This section finds, by GLLB-SC calculations in GPAW, the pressure at which the minimum direct gap of HfSnS4 (P-3m1) comes within 0.01 eV of 2.45 eV. All structures had been relaxed with PBE+D3(BJ) before these calculations. Calculations are available only at 0, 0.5, 1 and 2 GPa.

An initial calculation at 2 GPa gives 2.36 eV. The value from the first run, taken at the outermost setting, was too low. This left one side of the range open, and 0.5 GPa was tried next, with the result 2.51 eV. By a linear estimate from the two latest runs, the target lies at about 1.10 GPa. The run is made at 1 GPa, the nearest possible setting, and gives 2.45 eV. This is within the tolerance of the target, and the search ends.